Search over biaxial strain in the (0001) plane for AlCuO2 (P6_3/mmc), target maximum zone-centre phonon frequency without LO shift 849 cm⁻¹ within 2 cm⁻¹, using PBEsol in VASP. The settings are limited to -1.2, 0, +1.2 and +2.4 %.

First run at 0 %: 835 cm⁻¹.

Too low, and the direction is not yet known, so a second run at -1.2 %: 849 cm⁻¹. This lies within tolerance. No further runs are needed.